Screening crystals that contain zinc for a target elastic constant C33

I was looking for one among 10 crystals that contain zinc with an elastic constant C33 of 108 GPa, to within 5 GPa. Each candidate was calculated in turn in MACE 0.3.16 using MACE-MPA-0. The formation energy of each candidate was already known from earlier calculations:

| candidate | structure | formation energy (eV/atom) |
|---|---|---|
| ZnHgC2O6 | R-3 | -1.34 |
| MgZnO2 | P3m1 | -2.17 |
| ZnSn4Te5 | I4/mmm | -0.27 |
| Zn3Ni2Cu | P4/mmm | -0.19 |
| ZnGeAsP | P3m1 | -0.18 |
| Ti2ZnCuO6 | R3 | -2.30 |
| Zn3HgSeS3 | P3m1 | -0.60 |
| Mg2ZnCuO4 | P4/mmm | -1.93 |
| MgZn4O5 | I-4 | -1.81 |
| Mg2ZnCdO4 | P-4m2 | -2.05 |

Among crystals that contain zinc, earlier results showed formation energy and elastic constant C33 mostly moving in opposite directions: a higher formation energy usually meant a lower elastic constant C33. This guided the choice. The first candidate was ZnSn4Te5, and its elastic constant C33 came out as 91 GPa. The result fell short, so the next pick was ZnHgC2O6, which has a lower formation energy (-1.34 eV/atom). That gave 119 GPa. The result was above the target, so the next candidate needed a higher formation energy. I chose Zn3HgSeS3 (-0.60 eV/atom), which gave 116 GPa. After three runs, I stopped the search with nothing found. The target was 108 GPa. The results and the search rule put the wanted formation energy between -0.60 eV/atom and -0.27 eV/atom, and no candidate left untried had a formation energy there. The nearest we got was Zn3HgSeS3, with 116 GPa.